Which of the crystals that contain platinum has the wanted density?

The task is to find which of 14 crystals that contain platinum has a density of 12.529 g/cm³, within 0.300 g/cm³. For this, the density of one candidate after another is calculated with optB88-vdW, using SIESTA 5.4.2. For all candidates, the mean atomic mass is known in advance. It is given in the table below.

```
candidate,structure,mean atomic mass (u)
BePt2Si,Heusler,106.8
AlCu2Pt,R3m,87.3
PtRu,CsCl type,148.1
Pt2SnS6,P-31m,77.9
BeAgPt2,Heusler,126.8
TaPtSe4,P-3m1,115.3
Al2PtIr,Heusler,110.3
La2In3Pt3,Amm2,150.9
PtWSe4,P2/m,115.8
NiPtRu2,Pmmm,114.0
La2Zn3Pt3,Amm2,132.4
CuAgPt,P3m1,122.2
PtSiSnC,P3m1,88.5
NiPdPtSi6,Imm2,58.7
```

The choice of candidates can be guided by earlier results for crystals that contain platinum. In those, the density was mostly higher when the mean atomic mass was higher. To begin with, the density of NiPdPtSi6 is calculated. It is 6.140 g/cm³. The value is too low. The next candidate is therefore Al2PtIr, whose mean atomic mass of 110.3 u is higher, and 12.653 g/cm³ is found for it. The target, 12.529 g/cm³, is met within the tolerance, so the search ends with this crystal after two runs.